Finding the share of Ga replaced by Al that gives LaGa2Pt3 (P6/mmm) the lattice parameter c we want

You wanted to know at which share of Ga replaced by Al LaGa2Pt3 (P6/mmm) has a lattice parameter c of 4.0696 Å, to within 0.0008 Å. I ran PET-OMat-S in UPET at several settings to find out. For the setting itself, the options are limited to 0, 8.33, 16.67 and 25 %.

Starting at 16.67 %, the calculation gave 4.0758 Å. Since the value was too high and a single run gives no direction, I tried 0 % next and got 4.0859 Å. From a linear estimate through the last two runs, the target should be at about 26.9 %. At 25 %, the nearest available setting, the result was 4.0701 Å. That was close enough, so the search ended after three runs.